Among 11 crystals that contain gallium, I want the one whose volume per atom comes to 27.1 Å³ within 0.4 Å³. The volume per atom is calculated with PBE in VASP 6.6.1, candidate by candidate.

For all candidates the mean atomic mass is known beforehand, as listed here:

```
candidate          mean atomic mass (u)
HfVGa4 (Pmmm)                     84.72
LuAlGa2O6 (R3)                    43.74
NaGaInCuO4 (P3m1)                 41.88
Ga4Te3S (Cmmm)                    86.72
ScAlGaBP4 (P1)                    34.55
Sc3GaN4 (I4/mmm)                  32.58
TiCr2Ga6 (C222)                   63.36
Sc2GaInO6 (R3)                    37.04
AlGa3O6 (R-3)                     33.21
CrGa4 (Im-3m)                     66.18
Al2GaP2N (Imm2)                   33.27
```

My choice follows earlier results for crystals that contain gallium, in which a higher mean atomic mass mostly came with a larger volume per atom.

1. For CrGa4, the first candidate, the volume per atom is 18.2 Å³.
2. That is below the target. I move to a higher mean atomic mass and take Ga4Te3S (86.72 u), which gives 27.3 Å³.

That is the one. I stop here.